The question was which of these 16 crystals that contain cobalt has a density of 6.702 g/cm³, give or take 0.200 g/cm³. I ran the candidates one by one with r2SCAN in VASP.

Here are the candidates with their known mean atomic masses:

| candidate | structure | mean atomic mass (u) |
|---|---|---|
| TaCo2Ir | P4/mmm | 122.8 |
| BaCoO3 | P6_3/mmc | 48.9 |
| ZrCo3 | Cu3Au type | 67.0 |
| Co2CuAg | P-6m2 | 72.3 |
| BeCo | CsCl type | 34.0 |
| Co3RhRu | Cm | 76.2 |
| Co6Ni2SiGe3 | Pm | 59.7 |
| MnFeCo2Ni4 | Pmm2 | 57.9 |
| Na3In2CoO6 | C2/m | 37.8 |
| CoNiIrRuSi8 | P2/m | 53.0 |
| CoNiRu2Si8 | C2/m | 45.4 |
| TiCo | CsCl type | 53.4 |
| MgZn2CoF8 | P-1 | 30.5 |
| VCo6Ge6 | P6/mmm | 64.6 |
| Co6NiIr | P-6m2 | 75.6 |
| Fe3Co2Ni7 | P-4m2 | 58.0 |

I chose by mean atomic mass. In earlier results for crystals that contain cobalt, crystals with a higher mean atomic mass mostly have a higher density.

CoNiRu2Si8 came first, with a result of 5.495 g/cm³. Too low. Next was TiCo, with a higher mean atomic mass of 53.4 u. The result was 6.647 g/cm³. This one fits, so I stopped here.